# Search over biaxial strain in the (001) plane for a target band gap in RbKY2Cd2As4 (Cm)

The aim here is to find the biaxial strain in the (001) plane at which RbKY2Cd2As4 (Cm) has a band gap of 0.573 eV, within 0.010 eV. The band gap was calculated with PBEsol in GPAW 26.7.0. Only the settings -1.5, 0, +1.5 and +3 % are accessible in these calculations.

At 0 %, the first calculation yields 0.720 eV. The result is too high, but with only one point the direction of change is unknown. A second run at −1.5 % gives 0.805 eV. The linear estimate based on the last two runs is about +2.6 %. At +3 %, the nearest setting available, the result is 0.576 eV. This is within the tolerance of the target, and the search ends here.